Calculations with PET-OMat-S in UPET 0.3.1 are performed on one candidate at a time to find which of 10 crystals of space group R-3m that contain iridium has a Debye temperature of 439 K, within 9 K.

For each candidate, the volume per atom obtained in earlier calculations is given in the table below.

```
candidate,volume per atom (Å³)
Ir4SiGe,15.65
Al4NiIrRu2,13.18
IrRuSi4,15.54
CuIr,13.44
Be2AlGaIr4,12.59
AuIrSe2,22.98
Co3IrW2,12.92
Co2NiIr,12.11
AuIrS2,19.64
CoIr3W2,14.74
```

Earlier results indicate that, within crystals of space group R-3m that contain iridium, the Debye temperature mostly falls as the volume per atom rises: those with a larger volume per atom have a lower Debye temperature. The search was directed on this basis. The search is begun with IrRuSi4, giving 343 K. This result is too low, so a crystal with a smaller volume per atom is taken next: Co2NiIr, with a volume per atom of 12.11 Å³. It gives 436 K. This crystal meets the target within the tolerance and is thus the one being looked for.